## Finding the thickness of a film with (001) faces that gives LaBi (rock salt) a target work function

The aim is to find the thickness of a film with (001) faces at which LaBi (rock salt) has a work function of 3.35 eV, to within 0.01 eV. Calculations use PBEsol in SIESTA. Before these calculations, all structures had been relaxed with r2SCAN. The choice of setting is limited to 9.8, 13.1, 16.4 and 19.7 Å.

First run: 19.7 Å, giving 3.56 eV. The starting setting was at the edge of the range, and its value is too high. So the search can only move one way. Next is 16.4 Å, with a result of 3.54 eV.

We go further in the same direction, to 13.1 Å. The result is 3.48 eV. That moved toward the target but fell short. At 9.8 Å, further on, the result is 3.36 eV. This is within the tolerance, so the search ends.